### The pressure at which ZrHfN2 (P4/mmm) attains a given lattice parameter a

For ZrHfN2 (P4/mmm), the aim is a lattice parameter a of 3.2053 Å, within 0.0020 Å, by adjusting the pressure. Each run is calculated with SevenNet-0 in SevenNet. Calculations are available only at 0, 3, 6 and 9 GPa.

A first calculation at 0 GPa gives 3.2388 Å. The result is too high, and because pressure usually shortens the lattice parameters, the search moves to 3 GPa, where the value is 3.2271 Å. Drawn through the last two runs, a straight line meets the target at about 8.6 GPa. The next run is at 9 GPa, the nearest setting, and gives 3.2053 Å. This falls within the tolerance, which concludes the search.